### Target density of PaBa2YO6 (Fm-3m): determination of the pressure

The pressure is sought at which PaBa2YO6 (Fm-3m) has a density of 7.209 g/cm³ within 0.020 g/cm³. Each run is an r2SCAN calculation in the unnamed code. Calculations are available only at 0, 2.5, 5 and 10 GPa.

The search begins at 0 GPa, giving 6.734 g/cm³. So far the value is too low, and pressure raises the density. This points to 5 GPa, which gives 6.983 g/cm³. A linear estimate from the last two runs puts the target near 9.5 GPa. The closest setting available is 10 GPa, which gives 7.206 g/cm³. The result is within the tolerance, so the search stops here, after three runs.